Finding a crystal with a chosen density among crystals that contain magnesium

Here we search 11 crystals that contain magnesium for a density of 5.7 g/cm³ within 0.1 g/cm³. We run PET-OMat-S calculations in UPET, one candidate after the other. For every candidate we already know the mean atomic mass, as the following table shows.

```
candidate             mean atomic mass (u)
Mg5Se3S2 (I-4m2)                      42.3
MgCr2P2O10 (P1)                       23.3
Mg2Cd2Te3Se (Pmmm)                    91.9
MgSe (NiAs type)                      51.6
Mg5HgTeSe5 (P3m1)                     70.4
Mg14MnCuO16 (P4/mmm)                  22.3
Mg4Te3Se (Cm)                         69.9
CaMgSc4Se8 (F-43m)                    62.6
Mg4SiGe3 (Amm2)                       42.9
Li3Mg (P6_3/mmc)                      11.3
Mg6Zn2BN (P4/mmm)                     30.1
```

Among crystals that contain magnesium, a higher mean atomic mass has mostly gone with a higher density in earlier results. This tells us where to look first. The first candidate is Mg4Te3Se, and its density comes out as 3.6 g/cm³. To bring the result up, we pick a crystal with a higher mean atomic mass, namely Mg2Cd2Te3Se at 91.9 u. The calculation gives 5.7 g/cm³. This result agrees with 5.7 g/cm³ within the tolerance, and the search ends with this crystal after two runs.